### Screening nitrogen-doped crystals by substitution energy

A substitution energy of 1.29 eV, to within 0.20 eV, is wanted from among 16 nitrogen-doped crystals. The substitution energy is worked out in UPET 0.3.1 with PET-OMat-S, one crystal at a time. Earlier calculations give the change in volume per atom of each candidate, as listed below.

```
candidate,crystal structure,defect,change in volume (%)
CoSbS,P2_13,"N-doped, cell of 24 atoms",-2.6
Nb2AlC,P6_3/mmc,"N-doped, cell of 32 atoms",-0.2
Al3In3Sb4P2,P3m1,"N-doped, cell of 36 atoms",-2.4
Ti3C2F,P-4m2,"N-doped, cell of 24 atoms",-0.8
In4SbP3,P-43m,"N-doped, cell of 32 atoms",-2.9
SiB3,Imma,"N-doped, cell of 32 atoms",-0.8
TaCrMoC3,P3m1,"N-doped, +1% biaxial strain in the (0001) plane, cell of 24 atoms",1.3
Mg4GeSn,P4/mmm,"N-doped, cell of 24 atoms",-1.3
ZrSiC2,P3m1,"N-doped, cell of 48 atoms",-0.4
HfMoC,P31m,"N-doped, cell of 27 atoms",-0.4
ZnCd2Te2Se,P3m1,"N-doped, cell of 24 atoms",-4.7
Si3GeC4,P3m1,"N-doped, cell of 32 atoms",-0.8
TiTaC2,R-3m,"N-doped, cell of 28 atoms",-0.2
Sc3InB,Pm-3m,"N-doped, cell of 35 atoms",-2.1
Li2MgSi,P-43m,"N-doped, cell of 32 atoms",-1.6
TiC,P6_3/mmc,"N-doped, cell of 32 atoms",-0.6
```

In earlier results for nitrogen-doped crystals, the substitution energy was mostly lower where the change in volume per atom was larger. This rule, limited to nitrogen-doped crystals, informs the selection.

For N-doped HfMoC, the first candidate, the substitution energy is -1.41 eV. The result falls short. Choosing a smaller change in volume per atom leads to N-doped Sc3InB (-2.1 %), which gives -4.12 eV. The result for N-doped Sc3InB moved away from the target, against the rule of thumb. So change in volume per atom is not all that counts. The search continues. Since the value is too low, N-doped In4SbP3 is chosen for its smaller change in volume per atom of -2.9 %. Its result is 1.41 eV. This crystal is the one sought. The search is complete after three runs.